The question here is which of 10 crystals that contain titanium has a formation energy of -0.4379 eV/atom, within 0.1000 eV/atom. The formation energy is calculated one candidate at a time with PBE in the unnamed code. The following table shows the volume per atom of the candidates, which is known from earlier calculations.

```
candidate           volume per atom (Å³)
Ti3Ta3Si2C4 (P3m1)                 12.56
Sr2HfTiO6 (Amm2)                   13.50
Ti2Nb3CrN6 (Cm)                    10.12
TiNbMo2O8 (C2/m)                   11.40
TiMnSbAs (P3m1)                    18.85
Hf3TiO8 (Amm2)                     11.13
ZrTiMo2Si4 (Pmm2)                  15.78
Ti2NbO6 (P-3m1)                     9.82
Ti4FeCo3 (Im-3m)                   13.21
ZrTi3O8 (P2/m)                     11.24
```

For crystals that contain titanium, previous calculations suggest that a larger volume per atom usually goes together with a higher formation energy. The search made use of this trend. The first candidate is Ti3Ta3Si2C4, and its formation energy comes out as -0.7737 eV/atom. The value is too low. The next choice is therefore Ti4FeCo3, which has a larger volume per atom of 13.21 Å³, and its result is -0.4063 eV/atom. With this value inside the tolerance, this crystal is the one that was looked for.